## Tuning the biaxial strain in the (100) plane to reach a chosen volume per atom in HfSi3Ge2N8 (Pm)

Here is the question. At which biaxial strain in the (100) plane does the volume per atom of HfSi3Ge2N8 (Pm) reach 11.85 Å³, within 0.02 Å³? We answer it with PBEsol calculations in the unnamed plane-wave code. The catch is that runs exist for -0.8, 0, +0.8 and +1.6 % and for nothing in between.

At 0 %, the first run gives 11.97 Å³. Right now we are too high. From physics, stretching a crystal usually gives it more volume. So the next run should use -0.8 %. That run gives 11.85 Å³. That result falls inside the tolerance. The search ends here, with two runs in total.